The goal is the uniaxial strain along z at which LiCl (rock salt) has a volume per atom of 16.40 Å³, to within 0.03 Å³. Each run uses PBEsol in the unnamed plane-wave code. The available settings are -3, -2.5, -2, -1.5, -1, -0.5, 0, +0.5, +1, +1.5, +2, +2.5 and +3 %. No others can be computed.

The first setting tried is 0 %. It yields 16.23 Å³. So far the result is too low. We know that stretching a crystal usually gives it more volume. That points to +2.5 %, which gives 16.64 Å³. A straight line through the last two results points to +1.04 %. The nearest setting we can use is +1 %. It gives 16.40 Å³. That is within the tolerance, so no further run is needed. Total: three runs.